Which of 10 crystals of space group I-4m2 has a band gap of 0.33 eV, within 0.07 eV? To find out, the band gap is calculated with rSCAN in GPAW, one candidate at a time.

Earlier calculations give the volume per atom of each candidate, as listed below.

| candidate | volume per atom (Å³) |
|---|---|
| AlGa2As3 | 22.91 |
| Al2GaP3 | 20.50 |
| ZrHfO4 | 14.09 |
| GaIn2As3 | 26.49 |
| Al2InSbP2 | 24.87 |
| ZrHfSe4 | 26.73 |
| AlIn2N3 | 13.60 |
| AlB2As3 | 16.53 |
| Ga3Sb2As | 26.73 |
| Al2InSbAs2 | 26.71 |

Within crystals of space group I-4m2, earlier results link a larger volume per atom to a smaller band gap in most cases. That link steers the choice.

The search starts with AlB2As3, whose band gap turns out to be 0.89 eV. The result lies above the target. We move to a crystal with a larger volume per atom, Al2GaP3 (20.50 Å³), and get 1.92 eV. Against the rule of thumb, Al2GaP3 takes us further from the target. The volume per atom is evidently not the only thing that counts, and the search continues. Since the result is too high, the search turns to ZrHfSe4, whose volume per atom is larger at 26.73 Å³. Its result is 0.29 eV. The value lies within the tolerance, which makes this crystal the answer to the search.